Which of 12 crystals that contain fluorine has a band gap of 3.639 eV, within 0.300 eV? Candidates are calculated one at a time with PBEsol in Quantum ESPRESSO 7.5. Geometries were relaxed with PBE in a preceding step.

The following table gives the mean atomic mass of every candidate, known in advance.

| candidate | structure | mean atomic mass (u) |
|---|---|---|
| BaGaCuF6 | P312 | 42.73 |
| ZnF2 | Pbcn | 34.46 |
| BaGaAgF6 | P312 | 47.66 |
| CaCdF4 | R-3m | 38.08 |
| Li2AuF3 | I4/mmm | 44.64 |
| NaTiTlF6 | F-43m | 43.25 |
| Ti2Ni2N3F3 | R3 | 31.21 |
| K2TlRuF6 | Fm-3m | 49.76 |
| BaNaGaF6 | P312 | 38.23 |
| CaF2 | fluorite | 26.02 |
| CaMgF4 | Cmc2_1 | 23.40 |
| ZnPb2F6 | I4/mmm | 65.97 |

In earlier results on crystals that contain fluorine, mean atomic masses and band gaps mostly move in opposite directions, a higher mean atomic mass going with a smaller band gap. The search relies on this. First, ZnPb2F6 is calculated. Its band gap is 3.246 eV. Next, with a lower mean atomic mass: K2TlRuF6 (49.76 u), giving 0.000 eV. The step to K2TlRuF6 led away from the target, which shows that mean atomic mass is only a rough guide. The search proceeds. Since the value is too low, the next candidate is ZnF2, whose mean atomic mass is lower (34.46 u). Result: 3.438 eV. This crystal is the match, found after three runs.